**Ti2Si3C5 (P3m1): finding the pressure for a given density**

Target: a density of 3.575 g/cm³ for Ti2Si3C5 (P3m1), within 0.007 g/cm³. Variable: pressure. Method: PBE in GPAW 26.7.0. Only the following settings are available: 0, 2, 4 and 8 GPa.

A first calculation at 0 GPa yields 3.432 g/cm³.

Because pressure raises the density and the current value is too low, the next setting to try is 2 GPa. This yields 3.468 g/cm³.

From the last two runs, a straight line puts the target at about 7.9 GPa. At 8 GPa the value is 3.571 g/cm³.

This lies within the tolerance. The search ends.